An elastic constant C11 of 218.3 GPa is wanted, within 20.0 GPa. The candidates are 12 crystals with the rock-salt structure. Each is calculated in turn, with PET-OMat-S in UPET.

Values of mean nearest-neighbour distance from earlier calculations are available for all candidates. They are shown here.

```
candidate  mean nearest-neighbour distance (Å)
TlBr                                      3.39
TaN                                       2.21
NiO                                       2.11
ScAs                                      2.75
VC                                        2.08
CsF                                       3.06
SnP                                       2.80
BeO                                       1.83
CaTe                                      3.20
ScS                                       2.61
TlCl                                      3.26
TlI                                       3.56
```

It has been found for crystals with the rock-salt structure that, where the mean nearest-neighbour distance is larger, the elastic constant C11 is mostly lower. This guides the search. The search begins with CsF. It gives 39.2 GPa. The value is too low. The next candidate, ScS, has a smaller mean nearest-neighbour distance (2.61 Å). For it, 219.9 GPa is obtained. The crystal sought has therefore been found.